Finding the biaxial strain in its plane that gives ZrTiSe4 (single layer) a chosen maximum zone-centre phonon frequency without LO shift

Our task is to find the biaxial strain in its plane for which the maximum zone-centre phonon frequency without LO shift of ZrTiSe4 (single layer) comes to 240 cm⁻¹, allowing a deviation of 1 cm⁻¹. The calculations are done with GFN1-xTB in tblite. Only a fixed set of settings is available for the runs, namely -1.6, -0.8, 0, +0.8 and +1.6 %.

A first run at −1.6 % returns 252 cm⁻¹. With the starting setting at one extreme and its result too high, the remaining options all lay in one direction. Following that direction, −0.8 % was run next and gave 246 cm⁻¹. Assuming the result changes linearly through the last two runs, the target lies at about 0.00 %. Using the nearest possible setting, 0 %, we obtain 240 cm⁻¹. This result meets the target within the tolerance, so we stopped the search at this point.